Screening of crystals that contain tellurium by band gap

A crystal with a band gap of 2.28 eV, to within 0.06 eV, is to be found among 11 crystals that contain tellurium. Each candidate is calculated in turn with HSE06@PBE in GPAW. Relaxation of the crystal structures had been carried out with PBEsol in advance.

For all candidates, the mean atomic mass is known beforehand. The values are listed below.

| candidate | mean atomic mass (u) |
|---|---|
| Na4TeO5 (P-1) | 30 |
| AgBiTeSe (R3m) | 131 |
| Y3AgTeSeS3 (P-6) | 75 |
| CaTe (P6_3/mmc) | 84 |
| MgZn2Te3 (P6_3mc) | 90 |
| Cs2TeI3Br3 (R3m) | 113 |
| Zn2Cd4Te3S3 (C2) | 88 |
| Cd4Te3S (P-43m) | 108 |
| Pb3TeSe2 (P2_1/m) | 151 |
| Na2Cd3Te4 (P-43m) | 99 |
| Cd4Te3Se (P-4m2) | 114 |

A trend known from earlier results for crystals that contain tellurium was used: a higher mean atomic mass mostly goes with a smaller band gap.

For the first candidate, Pb3TeSe2, a value of 0.73 eV is found.

Since the value is too low, a candidate with a lower mean atomic mass is chosen. Na2Cd3Te4 (99 u) gives 1.66 eV.

A straight line through the last two results puts the target at a mean atomic mass of about 64 u. Of the remaining candidates, Y3AgTeSeS3 comes closest with 75 u, and it gives 2.49 eV.

A straight line through the last two results puts the target at a mean atomic mass of about 81 u. Of the remaining candidates, CaTe comes closest (84 u), and it gives 2.84 eV.

With CaTe, the search moves away from the target, contrary to the rule of thumb. The mean atomic mass is therefore not decisive on its own. The search is continued. A crystal with a higher mean atomic mass is required, as the last value is too high. MgZn2Te3, whose mean atomic mass is 90 u, yields 2.26 eV.

The target of 2.28 eV is matched within the tolerance by this crystal, and the search was closed after five runs.